For TaAgP2 (R-3m), the pressure is sought at which the lattice parameter a amounts to 3.05 Å, with a tolerance of 0.01 Å. Calculations with PBEsol in VASP serve to find it. The settings open to calculation are restricted to 0, 2.5, 5 and 10 GPa.

The starting point is 5 GPa, for which 3.09 Å is found. The value obtained so far is too high. Since pressure usually shortens the lattice parameters, the next run is made at 10 GPa, which gives 3.04 Å. The tolerance is thereby met, and no further runs are needed. The setting at which exactly 3.05 Å would be reached is estimated by interpolation between the runs as about 9.00 GPa.